# Setting the band gap of In2PN (Pmc2_1) through the choice of thickness of a film with (110) faces

For In2PN (Pmc2_1), the thickness of a film with (110) faces giving a band gap of 0.698 eV within 0.030 eV is located with PBEsol calculations in VASP. The accessible settings are limited to 6.6, 10, 13.3 and 16.6 Å.

We start at 13.3 Å, which gives 0.492 eV.

This falls short of the target, and a single point does not show which way to move. A run at 10 Å gives 0.685 eV.

This lies within tolerance, so the search stops after two runs.